The question is which biaxial strain in the (001) plane gives Si2GeO6 (C2) an in-plane stress of -0.4 GPa, to within 0.1 GPa. I answered it with PBEsol calculations in VASP 6.6.1. Runs are only available at -1, -0.5, +0.5 and +1 %.

Starting at -1 %: -0.8 GPa. The value is too low, and since more stretching needs more tensile stress, the next run uses -0.5 %. It gives -0.4 GPa. That is within the tolerance, so the search stops here.